**Searching crystals of space group Cm for a wanted minimum direct gap**

The question here is which of 13 crystals of space group Cm reaches a minimum direct gap of 0.836 eV, give or take 0.060 eV. We calculated the minimum direct gap one candidate at a time, using PBE in CP2K 2026.2. The table below lists the mean nearest-neighbour distance of each candidate, taken from earlier calculations.

```
candidate  mean nearest-neighbour distance (Å)
Sc3AlO6                                  1.978
Al2InBN4                                 1.778
Sc3GaN4                                  2.059
AlGa2As3                                 2.488
VGaSb4S10                                2.383
Al5GaAsP5                                2.392
Sc2GaN3                                  2.039
MgZn3O4                                  2.001
AlGa3AsP3                                2.401
Ge2SnTe3                                 2.876
AlGaSe3                                  2.476
Cd2SeS                                   2.604
HfGeSn2N4                                2.012
```

Among crystals of space group Cm, earlier results show that a smaller minimum direct gap is mostly found where the mean nearest-neighbour distance is larger. This guided our choice.

First we calculated Al2InBN4: 1.727 eV.

This is higher than we want, so we went to Sc3GaN4, whose mean nearest-neighbour distance of 2.059 Å is larger. We get 1.347 eV.

A linear estimate based on the last two results gives a mean nearest-neighbour distance of about 2.437 Å. Of the remaining crystals, AlGa3AsP3 is closest at 2.401 Å, and its result is 1.306 eV.

The result is too high. AlGa2As3, with a mean nearest-neighbour distance of 2.488 Å, is a candidate with a larger mean nearest-neighbour distance, and it gives 0.439 eV.

Following a straight line through the last two points, the target should be at a mean nearest-neighbour distance of roughly 2.448 Å. AlGaSe3 (2.476 Å) is the closest remaining candidate, and it gives 0.849 eV.

This crystal fits the target of 0.836 eV, and the search ends after five runs.